Among 11 crystals of space group P6_3/mmc that contain oxygen, which one has a band gap of 3.52 eV to within 0.10 eV? I find out by calculating candidates one by one with r2SCAN, in VASP 6.6.1. Before these calculations I relaxed the crystal structures with a different method, PBE.

I list the candidates with their mean atomic mass, which is known in advance.

```
candidate  mean atomic mass (u)
InAgO2                    63.67
AlAuO2                    63.99
InCoO3                    44.35
Zn2Ga2O5                  38.91
Zn2Al2O5                  29.41
Zn2In2O5                  48.93
NaLiO                     15.31
Na2CO3                    17.66
GaCuO2                    41.32
GaAgO2                    52.40
LaAuO2                    91.97
```

Among crystals of space group P6_3/mmc that contain oxygen, a higher mean atomic mass has mostly gone with a smaller band gap in earlier results. I let this guide which candidate to try.

I start with Zn2Al2O5 and obtain 2.53 eV.

Too low. I therefore pick NaLiO, whose mean atomic mass is lower at 15.31 u, and obtain 3.55 eV.

The search is complete after two runs, since this is the crystal sought.